The question here is at which share of S replaced by Se the density of Cd4TeS3 (Amm2) reaches 5.24 g/cm³, within 0.02 g/cm³. We answer it with PBE calculations in VASP. Keep in mind that calculations can be run only at 0, 33.3, 66.7 and 100 %, so the answer has to be one of these settings.

At 100 %, the first calculation gives 5.39 g/cm³. Because the first run already sat at the end of the range and came out too high, every remaining setting lies on one side of it. We therefore continued with 33.3 % and obtained 5.08 g/cm³.

A straight line through the last two runs reaches the target at about 68 %. The nearest available setting is 66.7 %, which gives 5.24 g/cm³. That is close enough to the target of 5.24 g/cm³, and the search stops after three runs.

The following table gathers the runs described so far, in the sequence in which they were made.

```
share replaced (%)  density (g/cm³)
100                            5.39
33.3                           5.08
66.7                           5.24
```